**LiScS2 (R-3m): adjusting pressure to reach a set effective electron mass**

This search aimed to find the pressure that brings the effective electron mass of LiScS2 (R-3m) to 0.45 mₑ, within 0.01 mₑ. All runs used MS2 in GPAW 26.7.0. Before these calculations, all structures had already been relaxed with PBEsol. Runs were only possible at 0, 2, 4 and 8 GPa.

The search began at 0 GPa. The result was 0.56 mₑ. After the first run at the end of the range gave too high a value, the only settings left were on one side of it. We ran 2 GPa next. The result was 0.52 mₑ.

Drawing a straight line through the last two results put the target near 5.5 GPa. The closest setting we could use was 4 GPa. It gave 0.49 mₑ. Following a straight line through the last two points, the target should be reached near 6.7 GPa. We used 8 GPa, the nearest available setting, and obtained 0.45 mₑ. With that, the target was met and the search was closed.